Runs with PBEsol in VASP are used to find the pressure at which the effective electron mass of LaLuO3 (R-3c) equals 0.644 mₑ within 0.006 mₑ. Calculations are available only at the following settings: 0, 4, 8, 12 and 16 GPa.

At 0 GPa, the result is 0.602 mₑ.

The opening run took the outermost setting and fell short of the target. This leaves a single direction open. Moving to 4 GPa gives 0.641 mₑ.

This lies within the tolerance of the target, so the search ends after two runs.